The defect formation energy across oxygen interstitials in crystals that contain zinc and the choice of a candidate

We search 10 oxygen interstitials in crystals that contain zinc for a crystal with a defect formation energy of −3.388 eV, accepting deviations up to 0.200 eV. Each candidate is calculated separately with MACE-MPA-0 in MACE 0.3.16.

The following table lists the maximum shift of a host atom of each candidate, as known from earlier calculations.

```
candidate  crystal structure                                                                       defect  max. shift of a host atom (Å)
MgZn2O3                   Cm                                             O interstitial, cell of 37 atoms                           0.79
MgZn4O5                   Cm                                             O interstitial, cell of 31 atoms                           0.77
HfZn2            cubic Laves                                             O interstitial, cell of 25 atoms                           0.33
ZnAl6Pd                 Pmmm                                             O interstitial, cell of 33 atoms                           0.13
Y2ZnPt                P4/mmm                                             O interstitial, cell of 33 atoms                           0.39
Mg3ZnO4                 R-3m                                             O interstitial, cell of 33 atoms                           0.63
ZrZn               CsCl type                                             O interstitial, cell of 33 atoms                           0.45
Zn2TeSe                   Cm  O interstitial, −1.5% biaxial strain in the (11-20) plane, cell of 33 atoms                           0.59
ScZnInO4                 R3m                                             O interstitial, cell of 29 atoms                           0.81
Zn2CdS3                I-4m2                                             O interstitial, cell of 31 atoms                           0.66
```

For oxygen interstitials in crystals that contain zinc, earlier results indicate that a larger maximum shift of a host atom mostly comes with a higher defect formation energy, so the next candidate is picked accordingly.

1. The calculation for the O interstitial in Y2ZnPt, the first candidate, yields −4.306 eV.
2. Since the result lies below the target, we turn to a crystal with a larger maximum shift of a host atom, namely the O interstitial in Zn2TeSe at 0.59 Å. It gives −0.261 eV.
3. The straight line through the last two results hits the target near 0.44 Å in maximum shift of a host atom. Of the crystals left, the O interstitial in ZrZn is nearest, with 0.45 Å. It comes out at −3.459 eV.

The crystal therefore matches the target within the tolerance and is the one the search was looking for.